Screening crystals that contain indium for a given Young's modulus

Which of 11 crystals that contain indium has a Young's modulus of 104 GPa, within 6 GPa? We answer this by calculating the Young's modulus of one candidate after another with MACE-MPA-0 in MACE.

Values of mean nearest-neighbour distance for all candidates, known from earlier calculations, are collected in the table below.

| candidate | mean nearest-neighbour distance (Å) |
|---|---|
| AlInO3 (Cc) | 1.8400 |
| GaInCdS4 (P222) | 2.3817 |
| AlGaInSb3 (Cm) | 2.7125 |
| GaInSb2 (R3m) | 2.7338 |
| AlInCO (P6_3mc) | 2.0079 |
| AlInAsP (Pmm2) | 2.4684 |
| LuGa2InO6 (P-3m1) | 2.0082 |
| Mn2In3Rh2Sb (Pm) | 2.7455 |
| GaInP2 (P4/mmm) | 2.6726 |
| InNi6As (P4/mmm) | 2.5299 |
| Hf5InN6 (C2/m) | 2.2658 |

Earlier results for crystals that contain indium show that those with a larger mean nearest-neighbour distance mostly have a lower Young's modulus. This guides the choice of candidates.

1. For Mn2In3Rh2Sb, the first candidate, the Young's modulus comes out as 81 GPa.
2. To raise the result, we select GaInP2, with a smaller mean nearest-neighbour distance of 2.6726 Å. Its value is 108 GPa.

The search is thus complete after two runs, with this crystal as the result.